WMo3S8 (P-6m2): biaxial strain in the (0001) plane required for a specified volume per atom

This search looks for the biaxial strain in the (0001) plane that brings the volume per atom of WMo3S8 (P-6m2) to 18.08 Å³, to within 0.04 Å³, using PET-OMat-S+D3(BJ) calculations in UPET 0.3.1. Runs are available only at the following settings: -1, 0, +1 and +2 %.

A first calculation at 0 % gives 17.52 Å³.

+1 % is chosen next because the value is too low and stretching a crystal usually gives it more volume. The calculation returns 17.80 Å³.

Drawing a straight line through the last two results puts the target near +2.0 %. The next run uses +2 % and gives 18.08 Å³.

That lies within the tolerance, which ends the search.

For reference, the runs described above appear below in the order of execution.

| strain (%) | volume per atom (Å³) |
|---|---|
| 0 | 17.52 |
| 1 | 17.80 |
| 2 | 18.08 |